A crystal with a minimum direct gap of 1.5 eV, within 0.1 eV, was searched for among 12 crystals that contain antimony. To this end, the minimum direct gap was computed with VASP, using PBEsol, for one candidate at a time. The volume per atom of each candidate, as known from earlier calculations, is listed in the following table.

| candidate | volume per atom (Å³) |
|---|---|
| Al5InSb4As2 (Cm) | 27.8 |
| Ca2Mg4Bi3Sb (P3m1) | 29.1 |
| Al4Ga4SbAs7 (Pm) | 23.5 |
| Hf4CoIr3Sb4 (P-43m) | 19.9 |
| NaLaMg4Sb4 (P2/m) | 28.5 |
| IrSbS (Pca2_1) | 18.3 |
| ScSbO4 (I4_1/amd) | 13.0 |
| KMgSb (P6_3mc) | 38.8 |
| Al4Sb3P (Pmm2) | 26.8 |
| AlIn3SbP3 (Pmm2) | 26.2 |
| Au3SbS3 (R3c) | 21.2 |
| TaSbO4 (Cmmm) | 13.4 |

Among crystals that contain antimony, a larger volume per atom has been found in earlier results to go mostly with a smaller minimum direct gap, and the selection was guided accordingly.

The search was started with ScSbO4, giving 2.1 eV. This result is too high, so a crystal with a larger volume per atom was chosen next: Au3SbS3, whose volume per atom is 21.2 Å³. It gave 1.0 eV. Fitting a straight line to the last two results pointed to a volume per atom of about 17.5 Å³. Next was IrSbS, with 18.3 Å³, the nearest available. Result: 1.5 eV. Since this result lies within the tolerance, the search was concluded with this crystal.